For PdSe2 (Pa-3), we search for the share of Se replaced by S that gives a density of 7.17 g/cm³ within 0.08 g/cm³. The runs use PBE in VASP. Calculations are available only at 0, 12.5, 62.5, 87.5 and 100 %.

Run one uses 87.5 % and gives 5.61 g/cm³. This falls short of the target. A single run gives no direction. At 62.5 %, the result is 6.08 g/cm³. A straight line through the last two points meets the target near 5 %. We take 0 %, the nearest setting, which gives 7.13 g/cm³. The tolerance is met, and the search ends here.